**Finding the strain along [100] under uniaxial stress at which TaMoN (P4/nmm) reaches a set uniaxial stress**

Using PET-MAD-S 1.6 in UPET 0.3.1, I search for the strain along [100] under uniaxial stress that gives TaMoN (P4/nmm) a uniaxial stress of 5.041 GPa, with a tolerance of 0.500 GPa. Runs are possible at -1.6, -0.8, +0.8 and +1.6 %, and at no settings outside this list.

At -0.8 %, the first calculation yields -2.824 GPa.

At this point the result was too low. It is known that more stretching needs more tensile stress, so the next run used +1.6 % and gave 5.047 GPa.

This result is close enough to the target of 5.041 GPa, and I end the search after two runs.

Between the runs, the value would pass exactly 5.041 GPa near +1.598 %.